## Band gap of YSc2InN4 (I4/mmm) as a function of strain along [110] under uniaxial stress

At which strain along [110] under uniaxial stress does the band gap of YSc2InN4 (I4/mmm) reach 0.682 eV, within 0.005 eV? PBE calculations in CP2K are used to find out. Only -2.4, -1.6, -0.8 and 0 % can be used as settings for the runs.

Starting from -0.8 % gives 0.665 eV. The value is below the target. To see the direction of change, the next run is at -2.4 %, which gives 0.594 eV. The result moved away from the target. Reversing direction, the next run at 0 % returns 0.692 eV. Neither -0.8 % nor 0 % gives a result within the tolerance, although the target of 0.682 eV lies between them and no setting exists in between. The best is 0 %, with 0.692 eV. A straight line through both results meets the target at roughly -0.30 %.